Screening crystals of three elements for a given band gap

I went looking among 10 crystals of three elements for one with a band gap of 1.41 eV (tolerance 0.08 eV), running GPAW with HSE06@PBE on one candidate after another. The atomic positions and cells were taken from a prior rev-vdW-DF2 relaxation.

I already had the mean atomic mass for all of them:

| candidate | mean atomic mass (u) |
|---|---|
| WMoS4 (P-6m2) | 68.01 |
| PtAsF (P3m1) | 96.33 |
| SiPbP2 (R3m) | 74.31 |
| WMoO6 (Pmn2_1) | 46.97 |
| SrSnO2 (P2_1/m) | 59.58 |
| MgGeO2 (Cm) | 32.23 |
| CdSnO2 (P4/nmm) | 65.78 |
| MgPbSe2 (R3m) | 97.36 |
| CdSnF4 (R-3m) | 51.19 |
| W3TeS5 (Cm) | 93.27 |

From what we already know about crystals of three elements, a smaller band gap usually comes with a higher mean atomic mass. That guided the next pick.

I began with PtAsF and found a band gap of 0.89 eV. That was too low. I tried W3TeS5 next, with a mean atomic mass of 93.27 u, which is lower, and found 1.31 eV. Too low. Next I took SiPbP2, whose mean atomic mass is lower (74.31 u), and got 0.68 eV. SiPbP2 went the wrong way, contrary to what I expected from its mean atomic mass. So mean atomic mass is only part of the picture, and I continued. As the last result was too low, the search moved to a lower mean atomic mass and took SrSnO2 (59.58 u), giving 2.60 eV. The last two points, on a straight line, suggest a mean atomic mass of about 68.71 u. Among those left, WMoS4 is nearest with 68.01 u. It came out at 1.41 eV. So this is the crystal I was looking for, and I stopped after five runs.